At which pressure does the lattice parameter a of Ti3NbSi2Ge2 (Pmmm) come to 3.5681 Å, within 0.0030 Å? I answered this with calculations using PBEsol in Quantum ESPRESSO 7.5. Only 0, 2.5, 5 and 7.5 GPa can be used as settings.

I started at 7.5 GPa, which gives 3.5524 Å. I found the value to be too low. As pressure usually shortens the lattice parameters, the next setting to try was 2.5 GPa, and it gave 3.5874 Å. A straight line through the last two runs reaches the target at about 5.3 GPa. The nearest available setting is 5 GPa, which gives 3.5693 Å. The value is within the tolerance, so the search was complete after three runs.